Setting the mean nearest-neighbour distance of HfN (rock salt) by varying the share of Hf replaced by Zr

For HfN (rock salt), we look for the share of Hf replaced by Zr that brings the mean nearest-neighbour distance to 2.2694 Å, within 0.0020 Å. The runs are done with PBEsol in VASP. Runs can only be done at 0, 25, 50, 75 and 100 %. Nothing in between is available.

The first run, at 50 %, gives 2.2613 Å. The value is below the target. To find the direction, a second run is made at 75 %, giving 2.2694 Å. The target of 2.2694 Å is met within the tolerance, and the search finishes after two runs.